# Selection of a crystal by band gap from crystals that contain aluminium

To find which of 16 crystals that contain aluminium reaches a band gap of 3.83 eV to within 0.08 eV, candidates were calculated in turn using r2SCAN as implemented in the unnamed plane-wave code.

The table below lists the candidates together with their mean nearest-neighbour distance, taken from earlier calculations.

```
candidate       structure  mean nearest-neighbour distance (Å)
Al4SbPS3            P-6m2                               2.4404
Al3AgAs2Te2         P-4m2                               2.5554
Al2PtMo            P4/mmm                               2.6789
NbAl5Ir2           I4/mmm                               2.5944
Ti3Al2Mo            P-3m1                               2.6904
AlGaGeO5               Pc                               1.7884
Ga3AlAs4              R3m                               2.4535
Al2InSb2As           P3m1                               2.6012
TiTa2AlC2        P6_3/mmc                               2.2727
BaSr3Nb2Al2O12       I4mm                               2.0940
AlIn2P3              P3m1                               2.4566
AlNiCu2            P4/mmm                               2.5025
AlRhRuW              P4mm                               2.5991
AlGaInSb3              Cm                               2.6878
AlIn5As2P4             Cm                               2.4925
YAl2N3             P2_1/m                               2.0198
```

For crystals that contain aluminium, earlier calculations indicate that the band gap is mostly smaller where the mean nearest-neighbour distance is larger. The search made use of this. The initial candidate, AlNiCu2, has a calculated band gap of 0.00 eV. The result lies below the target, and the search moves to a smaller mean nearest-neighbour distance. For AlGaGeO5 (1.7884 Å) the calculation yields 3.82 eV. Its result meets the target of 3.83 eV within the tolerance, which identifies it as the crystal sought.